# Finding the pressure that gives Li2BiSbS4 (Pmma) its target volume per atom

The question for Li2BiSbS4 (Pmma) is at which pressure its volume per atom reaches 20.29 Å³, within 0.02 Å³. We answer it with PBEsol calculations in SIESTA. We can run the calculations at 0, 0.5, 1 and 1.5 GPa and at no other settings.

At 0 GPa, the first result is 20.76 Å³. So far the result is too high. We know that pressure lowers the volume per atom, so that points to 0.5 GPa as the next setting. It gives 20.60 Å³. A straight line through the last two runs reaches the target at about 1.47 GPa. The nearest available setting is 1.5 GPa, which gives 20.30 Å³. That is inside the tolerance, so the search stops here after three runs.